Which of 11 crystals of four elements had a volume per atom of 18.58 Å³, within 0.80 Å³? The volume per atom was calculated for one candidate at a time with PET-OMAD-S in UPET. For each candidate, the mean atomic mass was known beforehand:

```
candidate             mean atomic mass (u)
MoSnH2O6 (R-3)                       31.27
MgAl4SnN6 (Cm)                       27.92
Ti2VMoSi4 (Pmmm)                     44.37
Sr4ScNbSe8 (C2/m)                    80.01
ZrHfNb2N4 (P-6m2)                    63.94
HfSi2GeO8 (Pmmm)                     36.27
Zn2Cd3HgTe6 (Cm)                    119.51
PbHBrO (Pnma)                        76.03
Al4Ga5InSb10 (Pm)                    89.45
TaWPC (P3m1)                        101.94
Ga2In4Sb3As3 (P-4m2)                 99.06
```

The choice of candidates drew on a pattern seen earlier in crystals of four elements: where the mean atomic mass was higher, the volume per atom was mostly larger as well.

The calculation for Ga2In4Sb3As3, the first candidate, gave 29.36 Å³. With the result too high, the next pick was ZrHfNb2N4, whose mean atomic mass was lower at 63.94 u. It gave 10.96 Å³. The last two points, on a straight line, placed the target at a mean atomic mass of about 78.48 u. Among those left, Sr4ScNbSe8 with 80.01 u came closest. Its result was 27.98 Å³. Fitting a straight line to the two latest results gave a mean atomic mass of about 71.13 u. The nearest remaining candidate, PbHBrO with 76.03 u, yielded 18.56 Å³. With that result, the search had found its crystal after four runs.